This search looked for the share of Y replaced by In that brought the lattice parameter c of YCuO2 (R-3m) to 17.0111 Å, within 0.0200 Å, using r2SCAN calculations in the unnamed plane-wave code. No runs were possible at settings other than 0, 33.3, 66.7 and 100 %.

The first run, at 33.3 %, gave 17.0973 Å. The result lay above the target, and a second point was needed to find the direction. At 66.7 % the value was 17.2423 Å. A linear estimate from the last two runs put the target at about 13 %, so the next run was at 0 %, the closest setting available. It gave 17.0001 Å. That value was close enough to 17.0111 Å, and the search stopped there, having taken three runs.